Which of the films that contain silicon has the wanted work function

Here the question is which of 9 films that contain silicon gives a work function of 3.480 eV. A deviation of 0.060 eV is allowed. The work function is calculated candidate by candidate, using r2SCAN in the unnamed plane-wave code. The mean nearest-neighbour distance of every candidate is known from earlier calculations. Here they are.

| candidate | crystal structure | film | mean nearest-neighbour distance (Å) |
|---|---|---|---|
| CaCo2Si2(100) | I4/mmm | 5.8 Å | 2.373 |
| ThOs2Si2(100) | I4/mmm | 4.2 Å | 2.480 |
| ZrPtSi2(100) | Pmn2_1 | 8.1 Å | 2.529 |
| NiSi2(110) | fluorite | 9.6 Å | 2.299 |
| Hf4Nb2Si3(100) | – | 10 Å, Nb at the surface | 2.667 |
| NiPtSi2(010) | Pmc2_1 | 17.6 Å | 2.315 |
| LaNiSi(100) | I4_1md | 6.3 Å | 2.525 |
| Ti2CoNi2Si4(11-20) | P3m1 | 5.8 Å | 2.290 |
| CoSi2(111) | fluorite | 15.5 Å | 2.288 |

Among films that contain silicon, a larger mean nearest-neighbour distance mostly goes with a smaller work function. Earlier results show this. We use it to pick the next candidate. NiPtSi2(010) is calculated first. The result is 4.713 eV. The value is too high. The next crystal, ZrPtSi2(100), has a larger mean nearest-neighbour distance: 2.529 Å. It gives 4.147 eV. That is too high. So the next crystal should have a larger mean nearest-neighbour distance. The choice is Hf4Nb2Si3(100), with a mean nearest-neighbour distance of 2.667 Å. It gives 3.442 eV. That is close enough to 3.480 eV. So this crystal is the answer. It took three runs.